Among 11 crystals with the rock-salt structure that contain oxygen, a crystal with a volume per atom of 17.583 Å³, within 0.300 Å³, was sought. Candidates were calculated one after another using r2SCAN in VASP.

The table below gives the known mean atomic mass of each candidate.

\begin{tabular}{lr}
\hline
candidate & mean atomic mass (u) \\
\hline
PbO & 111.6 \\
VO & 33.5 \\
YO & 52.5 \\
ZrO & 53.6 \\
HgO & 108.3 \\
TiO & 31.9 \\
SrO & 51.8 \\
CdO & 64.2 \\
LiO & 11.5 \\
ZnO & 40.7 \\
SnO & 67.4 \\
\hline
\end{tabular}

In earlier results for crystals with the rock-salt structure that contain oxygen, a larger volume per atom was mostly found where the mean atomic mass was higher. This trend guided the search.

Starting with ZnO, the result was 9.773 Å³. Since the last result fell short of the target, PbO was tried next, as its mean atomic mass of 111.6 u was higher. It gave 17.770 Å³. Its result lay close enough to the target of 17.583 Å³, so this was the crystal that was looked for.